The task is to find, among 12 crystals of space group I-4, one with a band gap of 1.83 eV ± 0.20 eV. Candidates are calculated one by one with HSE06@PBE in GPAW. The crystal structures used here were relaxed beforehand with PBE. The candidates and their known mean atomic mass are as follows:

| candidate | mean atomic mass (u) |
|---|---|
| Al4GaAs5 | 55 |
| SiGe4SnN8 | 39 |
| Al4GaP5 | 33 |
| ZrHfSn2O8 | 53 |
| Zr2HfSiO8 | 43 |
| Mg2ZnHgTe4 | 103 |
| NaLaZrHfO6 | 53 |
| Al2CdS4 | 42 |
| Zn4TeSe2S | 72 |
| Al4GaSb5 | 79 |
| ZnSO4 | 27 |
| Zn2WMoO8 | 45 |

Earlier results for crystals of space group I-4 show that a higher mean atomic mass mostly goes with a smaller band gap. This guides the choice among the candidates. The first calculation, for Zr2HfSiO8, gives 6.13 eV. That is too high. The next candidate has a higher mean atomic mass. It is Mg2ZnHgTe4, at 103 u, and it gives 1.88 eV. This is the crystal sought. The search took two runs.